Solving for biaxial strain in the (001) plane at a prescribed band gap of Li3Ag2F5 (Immm)

Target: a band gap of 0.756 eV within 0.010 eV for Li3Ag2F5 (Immm). Variable: biaxial strain in the (001) plane. Calculations: PBEsol, VASP. Runs can be made only at -1.6, -0.8, 0, +0.8 and +1.6 %.

The first run is at 0 % and gives 0.810 eV. Since the value is too high and one run cannot show the direction, the next run is at +1.6 %. It gives 0.916 eV. A straight line through the last two runs reaches the target at about -0.82 %. The nearest available setting is -0.8 %, which gives 0.751 eV. The result lies within the tolerance around the target 0.756 eV. The search stops after three runs.

The following table gives every run above, in chronological order.

```
strain (%)	band gap (eV)
0	0.810
1.6	0.916
-0.8	0.751
```